## The elastic constant C13 across crystals of space group R3m that contain arsenic and the search for a desired value

There are 11 crystals of space group R3m that contain arsenic to choose from, and the aim is an elastic constant C13 of 28 GPa, within 1 GPa. Each candidate's elastic constant C13 is computed separately at the PET-OMat-S level in UPET.

The volume per atom of every candidate is already known from previous calculations. The values are as follows.

| candidate | volume per atom (Å³) |
|---|---|
| K4CdAsP | 38.2 |
| Al8SbAs2P5 | 22.5 |
| SrAsH | 22.6 |
| Al4InSb2As3 | 27.3 |
| MgAl4As4Se | 24.2 |
| GaIn4Sb2As3 | 31.1 |
| Ga8SbAs2P5 | 22.6 |
| MnCdAsCl | 27.7 |
| In8SbAs2P5 | 28.4 |
| MgPtAs2 | 24.5 |
| GaIn7Sb7As | 34.9 |

In earlier results for crystals of space group R3m that contain arsenic, the volumes per atom and elastic constants C13 have mostly moved in opposite directions, a larger volume per atom usually meaning a lower elastic constant C13. The selection follows this pattern.

Starting with MnCdAsCl, one obtains an elastic constant C13 of 22 GPa.

As the result falls short of the target, the next candidate should have a smaller volume per atom. MgPtAs2, with 24.5 Å³, yields 50 GPa.

A linear estimate places the target at a volume per atom of about 27.0 Å³, and the remaining candidate nearest to it is Al4InSb2As3, whose volume per atom is 27.3 Å³. Its result is 28 GPa.

The result agrees with the target of 28 GPa to within the tolerance, so this crystal is the one required.